Finding a crystal with a set density of states near the Fermi level among crystals of space group Pnma

We searched 12 crystals of space group Pnma for one with a density of states near the Fermi level of 0.33 states/eV per atom (within 0.01 states/eV per atom). Candidates were calculated one after another with PBEsol in FLEUR MaX-R8.1. Structure relaxation had been done in advance, with r2SCAN. For each candidate, the mean atomic mass was known beforehand:

\begin{tabular}{lr}
\hline
candidate & mean atomic mass (u) \\
\hline
PdGe & 89.53 \\
NiGe & 65.66 \\
CoP & 44.95 \\
TiSi & 37.98 \\
AlIr & 109.60 \\
GaAu & 133.35 \\
HfSi & 103.29 \\
ZrTe & 109.41 \\
IrSi & 110.15 \\
PtSi & 111.58 \\
PdSn & 112.56 \\
MoP & 63.46 \\
\hline
\end{tabular}

The choice followed earlier results for crystals of space group Pnma, in which a higher mean atomic mass was mostly accompanied by a lower density of states near the Fermi level. The search began with PdSn. Its density of states near the Fermi level was 0.24 states/eV per atom. Too low. The next candidate, HfSi, had a lower mean atomic mass of 103.29 u and came out at 0.23 states/eV per atom. For HfSi, the value moved away from the target, which showed that the mean atomic mass was not the only factor. We carried on with the search. Since the result was too low, we chose NiGe, with a lower mean atomic mass (65.66 u). Its result was 0.33 states/eV per atom. So this was the crystal in question, found after three runs.